Calculations with PBEsol in GPAW were used to find the biaxial strain in the (0001) plane at which InN (wurtzite) attains a density of 6.86 g/cm³, within 0.01 g/cm³. Only the values 0, +0.5, +1 and +1.5 % can be sampled in the calculations.

A first run was made at 0 % and gave 6.94 g/cm³.

Because stretching a crystal usually lowers its density, a value that is too high indicates on which side the next setting should lie. Accordingly, +0.5 % was tried, with a result of 6.90 g/cm³.

By a linear estimate, the target is reached at about +1.00 %. The run at the nearest setting, +1 %, yielded 6.86 g/cm³.

With this, the target was reached to within the tolerance after three runs in total.